We have 11 crystals that contain lanthanum and want the one whose formation energy is -2.409 eV/atom, within 0.100 eV/atom. Each candidate gets its own r2SCAN calculation in GPAW 26.7.0, one after another.

The earlier calculations give us the volume per atom of every candidate, as the table shows:

| candidate | volume per atom (Å³) |
|---|---|
| LaN (rock salt) | 18.68 |
| LaSn3 (Cu3Au type) | 27.62 |
| LaLuYAlO6 (R3) | 13.36 |
| CsLaTa2O6 (Fm-3m) | 13.58 |
| LaTe (CsCl type) | 30.63 |
| LaScTa2O8 (I-4) | 12.49 |
| LaBi3 (Cu3Au type) | 31.43 |
| LaRh3B2 (P6/mmm) | 13.77 |
| LaRhSi3 (I4mm) | 18.11 |
| KLaSn2O6 (P4/mmm) | 13.31 |
| La2MgAu2Sn (P3m1) | 26.72 |

So, going by earlier results for crystals that contain lanthanum, a larger volume per atom mostly means a higher formation energy, and that is how the candidate is chosen. We start with La2MgAu2Sn, and its formation energy comes out as -0.755 eV/atom. The value lies above the target. A crystal with a smaller volume per atom should help, so LaRh3B2 (13.77 Å³) is next, giving -0.696 eV/atom. The rule of thumb let us down with LaRh3B2, whose result moved away from the target. The volume per atom is only part of the picture, and we continue. We're above the target, so we pick LaScTa2O8, whose volume per atom of 12.49 Å³ is smaller. That gives -3.401 eV/atom. The linear estimate from the last two results is a volume per atom of about 12.96 Å³. Of those left, KLaSn2O6 is nearest, with 13.31 Å³, and it comes out at -2.381 eV/atom. So this is the crystal we were looking for.